Question: which pressure gives Ga2SeS (R3m) a volume per atom of 21.968 Å³, within 0.100 Å³? It is answered by runs with PET-OMat-S+D3(BJ) in UPET. Only the following settings are available: 0, 1.5, 3, 4.5 and 6 GPa.

A first calculation at 0 GPa yields 22.893 Å³. Next step: 1.5 GPa, chosen because the value is too high and pressure lowers the volume per atom. This run gives 21.946 Å³.

Since this lies within the tolerance of the target value, no further runs are needed. For exactly 21.968 Å³, interpolation between the runs suggests about 1.47 GPa.